We ask which of 12 films with (11-20) faces that contain nitrogen has a work function of 3.93 eV, within 0.05 eV. We compute the work function for one candidate at a time with PBEsol in Quantum ESPRESSO 7.5.

The following table lists the mean nearest-neighbour distance of every candidate from earlier calculations.

```
candidate         crystal structure                    film  mean nearest-neighbour distance (Å)
Ga2AsN(11-20)                   R3m                   5.4 Å                                 2.04
Zr2CN(11-20)                   R-3m                   6.5 Å                                 2.15
Ti4C3N(11-20)                  R-3m                   4.5 Å                                 2.09
Ca6Mg4N5(11-20)                   –  9 Å, Mg at the surface                                 2.14
NbN(11-20)                  WC type                   7.4 Å                                 2.13
TiAlN2(11-20)                  R-3m                   8.7 Å                                 1.99
Zr3HfN4(11-20)                P-6m2                   4.7 Å                                 2.11
Hf2Ti2C3N(11-20)               R-3m                   4.7 Å                                 2.14
V2SiS2N2(11-20)               P-6m2                   7.5 Å                                 1.96
W2MoN3(11-20)                 P-6m2                   4.3 Å                                 2.08
ZrTiN2(11-20)                  R-3m                   9.3 Å                                 2.08
TiMoN2(11-20)                 P-6m2                   5.7 Å                                 2.00
```

In earlier results for films with (11-20) faces that contain nitrogen, a larger mean nearest-neighbour distance usually accompanies a smaller work function. Candidates are chosen with this in mind.

We start with TiMoN2(11-20), which gives 4.06 eV. The value lies above the target, so we move to a larger mean nearest-neighbour distance. Ga2AsN(11-20) has 2.04 Å and gives 4.44 eV. Contrary to the trend, Ga2AsN(11-20) takes us further from the target. This shows that the mean nearest-neighbour distance does not decide everything. We continue. Since the value is above the target, we try Ti4C3N(11-20), with a larger mean nearest-neighbour distance of 2.09 Å. This gives 3.95 eV. It matches 3.93 eV within the tolerance. The search ends after three runs.